PtRhW6 (P4/mmm) and the biaxial strain in the (001) plane needed for a target in-plane stress

This search asks which biaxial strain in the (001) plane gives PtRhW6 (P4/mmm) an in-plane stress of 2.773 GPa, to within 0.600 GPa. Each step is a PBEsol calculation in VASP. Each candidate setting must come from this list: -2, -1, +1 and +2 %.

At −1 %, the calculation returns −3.249 GPa. The current value is too low. It is known that more stretching needs more tensile stress, so the search shifts to +2 % and finds 4.785 GPa.

Fitting a straight line to the last two runs, we expect the target at about +1.2 %. The run at +1 %, the nearest setting, returns 2.771 GPa. This one is within the tolerance, and the search finishes.